Finding a crystal with a chosen transverse speed of sound among crystals that contain ruthenium

This search looks among 9 crystals that contain ruthenium for one whose transverse speed of sound is 3.017 km/s within 0.040 km/s, calculating candidates one by one with AM05 in VASP. For each candidate, the mean atomic mass is already available, as shown in the following table.

```json
[
  {"candidate": "AlRu2Ge (P4/mmm)", "mean atomic mass (u)": 75.4},
  {"candidate": "ScRu (CsCl type)", "mean atomic mass (u)": 73.0},
  {"candidate": "Al2NiRu (P4/mmm)", "mean atomic mass (u)": 53.4},
  {"candidate": "FeRu2Sn (Heusler)", "mean atomic mass (u)": 94.2},
  {"candidate": "RuGe (CsCl type)", "mean atomic mass (u)": 86.8},
  {"candidate": "ZrRu (CsCl type)", "mean atomic mass (u)": 96.1},
  {"candidate": "TiRu (CsCl type)", "mean atomic mass (u)": 74.5},
  {"candidate": "FeRu2Pb (Heusler)", "mean atomic mass (u)": 116.3},
  {"candidate": "HfRu (CsCl type)", "mean atomic mass (u)": 139.8}
]
```

The choice of candidates was guided by earlier results for crystals that contain ruthenium, in which a higher mean atomic mass mostly came with a lower transverse speed of sound.

For the first candidate, Al2NiRu, the calculation gives 3.961 km/s. The result is above the target, so FeRu2Sn, with a higher mean atomic mass of 94.2 u, is calculated next and gives 3.010 km/s. Its value matches the target of 3.017 km/s within the tolerance, so this crystal is the one the search was looking for.